Here is how I searched 10 crystals that contain zirconium for an effective hole mass of 1.6 mₑ, within 0.1 mₑ. The runs used WC in SIESTA, one candidate at a time. Below is what earlier calculations give for the band gap of each candidate.

```
candidate         band gap (eV)
Zr2HfTiS4O4 (C2)           0.56
KLaZr2O6 (Amm2)            3.01
ZrHfGe2O8 (Pm)             3.00
ZrTiGe2O6 (I4mm)           1.50
Zr3HfSe8 (P1)              0.54
Zr2TiGeO8 (I-4)            3.13
BaZr2PbO6 (Amm2)           3.33
ZrTiPb2O6 (R3m)            2.49
Zr2HfTiO8 (I-4)            3.33
Zr2HfTiS6O2 (C2)           0.56
```

I chose by band gap. In earlier results for crystals that contain zirconium, crystals with a larger band gap mostly have a larger effective hole mass.

The first run was for Zr2HfTiS6O2. It gave an effective hole mass of 0.7 mₑ. Too low. Next was ZrTiGe2O6, with a larger band gap of 1.50 eV. The result was 0.6 mₑ. ZrTiGe2O6 went the wrong way, despite the rule of thumb. Band gap clearly isn't the whole story. The search continued. Since the value is too low, I chose BaZr2PbO6, with a band gap of 3.33 eV, which is larger. The result is 1.6 mₑ. This one fits, so I stopped here.